**A target volume per atom among crystals of space group R-3m that contain cadmium**

The question is which of 13 crystals of space group R-3m that contain cadmium has a volume per atom of 19.924 Å³, within 0.500 Å³. I calculated the volume per atom with PBE in Quantum ESPRESSO, one candidate at a time.

The table lists the mean atomic mass of each candidate, which was known beforehand:

```
candidate   mean atomic mass (u)
Cd2AsBr                    94.91
CdAg                      110.14
TlCd3                     135.40
GaIn3Cd2O8                 54.79
Cd2AsCl                    83.80
AlCd                       69.70
InCd3                     113.01
MgCdS2                     50.21
MgCd3                      90.38
Ga3InCd2O8                 48.34
MgCd2Ag4Sn                 99.91
K2CdSe2O6                  40.41
LiY3Cd2Pd2                 88.91
```

For crystals of space group R-3m that contain cadmium, earlier results suggest that those with a higher mean atomic mass mostly have a larger volume per atom too. That helps narrow down which candidate to try.

GaIn3Cd2O8 comes first, at 13.731 Å³. That's too low, so next is a crystal with a higher mean atomic mass: Cd2AsBr, at 94.91 u. It gives 25.963 Å³. The linear estimate from the last two results is a mean atomic mass of about 75.10 u. AlCd comes closest among those left, with 69.70 u, and gives 19.807 Å³. It's within the tolerance, so this is the one. Total: three runs.